We sought, among 11 films that contain cadmium, a crystal with a surface energy of 0.153 J/m², within 0.030 J/m². The surface energy was calculated for one candidate at a time with PBE in the unnamed code.

The mean nearest-neighbour distance of each candidate, as known from earlier calculations, is listed in the table below.

| candidate | crystal structure | film | mean nearest-neighbour distance (Å) |
|---|---|---|---|
| Cd6TeSe2S3(10-10) | P31m | 6.5 Å | 2.55 |
| CdHg4TeSe4(010) | Imm2 | 9.0 Å | 2.65 |
| ZnCd3Se2S2(010) | Cm | 10.4 Å | 2.47 |
| MgCdSe2(11-20) | R3m | 6.5 Å | 2.57 |
| Zn2CdO3(100) | Cmc2_1 | 5.1 Å | 1.95 |
| ScInCdO4(11-20) | R3m | 5.2 Å | 2.06 |
| Cd2Hg3Te3Se2(010) | Cm | 6.9 Å | 2.71 |
| CdSnTe3(11-20) | R3m | 8.9 Å | 2.87 |
| ZnCd2Se2S(100) | I-4m2 | 4.2 Å | 2.45 |
| MgZn2CdO4(010) | Amm2 | 8.0 Å | 1.85 |
| Cd3Hg2SeS4(11-20) | R3m | 6.4 Å | 2.52 |

Previous results for films that contain cadmium show a general tendency for the surface energy to be lower when the mean nearest-neighbour distance is larger, and candidates were chosen with this in mind.

Starting with ZnCd2Se2S(100), the calculated surface energy is 0.238 J/m². This is too high, so a crystal with a larger mean nearest-neighbour distance was chosen next: Cd3Hg2SeS4(11-20), with a mean nearest-neighbour distance of 2.52 Å. It gives 0.283 J/m². That Cd3Hg2SeS4(11-20) lies further from the target than expected shows that the mean nearest-neighbour distance is not all that matters. As the result exceeds the target, we turned to MgCdSe2(11-20), whose mean nearest-neighbour distance is larger (2.57 Å). The calculated value is 0.376 J/m². Contrary to the expected trend, MgCdSe2(11-20) moves the result away from the target, so the mean nearest-neighbour distance cannot be the sole guide. Since the result is too high, a candidate with a larger mean nearest-neighbour distance was selected, namely Cd2Hg3Te3Se2(010) (2.71 Å), which gives 0.169 J/m². The search thus ends with this crystal, whose value agrees with the target of 0.153 J/m² within the tolerance.